This brief searches 8 films with (001) faces that contain silicon for one whose work function is 4.44 eV, to within 0.03 eV. Each candidate is calculated in turn with LDA, using VASP 6.6.1.

The table lists the mean nearest-neighbour distance of each candidate, taken from earlier calculations.

| candidate | crystal structure | film | mean nearest-neighbour distance (Å) |
|---|---|---|---|
| W2MoSi6(001) | C222 | 13.1 Å | 2.4938 |
| MnSi(001) | P2_13 | 4.4 Å | 2.3125 |
| TiVSi4(001) | – | 8 Å, V at the surface | 2.4415 |
| WSi2(001) | I4/mmm | 3.9 Å | 2.5026 |
| TiSi2(001) | – | 8 Å, Ti at the surface | 2.4948 |
| TiSi(001) | Pnma | 4.9 Å | 2.4427 |
| Co2NiSi6(001) | Immm | 16.8 Å | 2.2801 |
| ZrTiSi4(001) | – | 8 Å, Zr at the surface | 2.5360 |

Among films with (001) faces that contain silicon, a larger mean nearest-neighbour distance mostly goes with a smaller work function, according to earlier results. The search uses this to choose the next candidate.

Calculating TiSi2(001) first gives a work function of 3.98 eV. Too low. A smaller mean nearest-neighbour distance should help, so TiVSi4(001) (2.4415 Å) comes next and yields 4.32 eV. The result lies below the target. The next candidate therefore has a smaller mean nearest-neighbour distance: MnSi(001), at 2.3125 Å, which gives 4.66 eV. The search ends here without a match. From the results so far and the rule that guided the search, the wanted crystal should have a mean nearest-neighbour distance between 2.3125 Å and 2.4415 Å, but none of the untried candidates falls in that range. The closest result came from TiVSi4(001), at 4.32 eV.